A density of 14.2 g/cm³, within 0.4 g/cm³, is sought among 12 crystals of two elements, calculating the candidates one by one with revPBE+D4 in the unnamed plane-wave code.

The candidates and their known mean atomic mass are these:

```
candidate    structure  mean atomic mass (u)
MnPt            P4/mmm                   125
WC             WC type                    98
AlNi         CsCl type                    43
CdS        zinc blende                    72
HfO2            Pca2_1                    70
TaN          NiAs type                    97
ZrN          rock salt                    53
HgS          rock salt                   116
GaN        zinc blende                    42
TiC            WC type                    30
HfB2            P6/mmm                    67
OsSi         CsCl type                   109
```

Since earlier results for crystals of two elements mostly pair a higher mean atomic mass with a higher density, the search is steered accordingly. The first candidate is CdS, with a density of 4.8 g/cm³. This result is too low, so a crystal with a higher mean atomic mass is taken next: MnPt, with a mean atomic mass of 125 u. It gives 14.1 g/cm³. This crystal matches the target, and the search ends here.